# Adjusting the density of NbSi2C3 (P3m1) by varying the biaxial strain in the (11-20) plane

Which biaxial strain in the (11-20) plane brings the density of NbSi2C3 (P3m1) to 4.62 g/cm³, within 0.01 g/cm³, was established by successive r2SCAN calculations with VASP. Calculations are available only at -3.6, -2.4, -1.2 and 0 %, so the search is confined to these settings.

A first run at 0 % produces 4.40 g/cm³. It is known that stretching a crystal usually lowers its density. As the result so far was too low, the search continued with -1.2 %, yielding 4.47 g/cm³. Drawing a straight line through the last two points suggests a setting of about -3.8 %. The calculation at -3.6 %, the nearest possible value, gives 4.62 g/cm³. This is close enough to the target of 4.62 g/cm³, and the search ended after three runs.

The complete series of runs, in the order in which it was carried out, is given in the following table.

| strain (%) | density (g/cm³) |
|---|---|
| 0 | 4.40 |
| -1.2 | 4.47 |
| -3.6 | 4.62 |